### Finding the biaxial strain in the (001) plane that gives Na2S (antifluorite) a chosen strain normal to the plane

The question is which biaxial strain in the (001) plane brings the strain normal to the plane of Na2S (antifluorite) to -1.12 %, within 0.10 %. Calculations with PBEsol in ABINIT 10.8.3 answer it. The set of possible settings is limited to -2, -1, +1 and +2 %.

At +1 %, the first result is -0.58 %.

The value so far is too high. It is known that a crystal that is stretched in a plane usually gets thinner across it. This points to +2 %. The run there gave -1.14 %.

This meets the target of -1.12 % within the tolerance. The search stops after two runs.